For 10 crystals of three elements, PBE calculations in GPAW determine the density one crystal at a time until one matches 16.4 g/cm³ within 0.3 g/cm³. The following table gives the known mean atomic mass for all candidates.

| candidate | mean atomic mass (u) |
|---|---|
| CdPt5As (P4/mmm) | 166.10 |
| K3BiS4 (Cmc2_1) | 56.81 |
| HfNbGa4 (Pmmm) | 91.71 |
| WMoC (R3m) | 97.27 |
| Ti3Ta5C4 (P3m1) | 91.37 |
| ZnCuS2 (P-4m2) | 48.26 |
| FeSeS (P2/m) | 55.63 |
| CrCuSe2 (R-3m) | 68.37 |
| In8Sb3As5 (Cm) | 103.65 |
| ZrSO (half-Heusler) | 46.43 |

For crystals of three elements, earlier results link a higher mean atomic mass to a higher density in most cases, and the choice of the next candidate follows this trend. The first candidate is WMoC, with a density of 12.9 g/cm³. To raise the value, the next candidate is In8Sb3As5, with a higher mean atomic mass of 103.65 u. It gives 5.4 g/cm³. Against the rule of thumb, In8Sb3As5 lands further from the target. The mean atomic mass alone does not decide the outcome. Since the value is too low, we move to a higher mean atomic mass and calculate CdPt5As (166.10 u), which yields 16.4 g/cm³. The answer is CdPt5As, which gives 16.4 g/cm³ and so meets the target.